At which pressure does the lattice parameter a of HfSnO4 (R-3m) come to 3.517 Å, within 0.002 Å? We answer this with vdW-DF-cx runs in SIESTA. The setup allows runs at 0, 2.5, 5 and 7.5 GPa and at no other settings.

We start at 0 GPa and get 3.552 Å. The value so far is too high. Since pressure usually shortens the lattice parameters, the next run moves to 5 GPa, which gives 3.530 Å. We fit a straight line to the last two runs, which hits the target near 8.0 GPa. The run at 7.5 GPa, closest to that, gives 3.518 Å. The value is close enough to 3.517 Å, so the search closes after three runs.

Here are the runs from this entry, in the order they ran.

| pressure (GPa) | a (Å) |
|---|---|
| 0 | 3.552 |
| 5 | 3.530 |
| 7.5 | 3.518 |